# The ionisation energy of films that contain sulfur: a search for a target value

Out of 10 films that contain sulfur, we look for a crystal whose ionisation energy comes to 4.446 eV, allowing 0.060 eV. Its ionisation energy is computed candidate by candidate with PBEsol in VASP.

Each candidate's band gap is available from earlier calculations, and the table that follows sets these values side by side.

| candidate | crystal structure | film | band gap (eV) |
|---|---|---|---|
| Zn3Te2S(11-20) | P3m1 | 4.1 Å | 2.6 |
| Zn2Cd3Se2S3(11-20) | R3m | 8.1 Å | 1.7 |
| BaSrZn2S2O2(010) | Amm2 | 9.6 Å | 2.0 |
| ZnS(110) | zinc blende | 17.1 Å | 2.3 |
| GePbSeS(100) | Pmn2_1 | 10.2 Å | 0.5 |
| Zn3HgS4(11-20) | P3m1 | 3.9 Å | 2.5 |
| GaCuTeS(11-20) | R3m | 6.0 Å | 0.3 |
| SnPbTeS(11-20) | R3m | 8.6 Å | 0.8 |
| Zn3S2O(10-10) | – | 10 Å, O at the surface | 1.7 |
| Ge2TeS(010) | Cm | 11.9 Å | 0.7 |

Since earlier results for films that contain sulfur show that a larger band gap mostly goes with a higher ionisation energy, the band gap of each candidate serves as a guide in choosing which one to try.

For the first candidate, Zn2Cd3Se2S3(11-20), the ionisation energy is found to be 5.893 eV. Being above the target, the result points toward a smaller band gap, so we calculate GePbSeS(100) (0.5 eV) and find 4.446 eV. This crystal is therefore the one the search was looking for.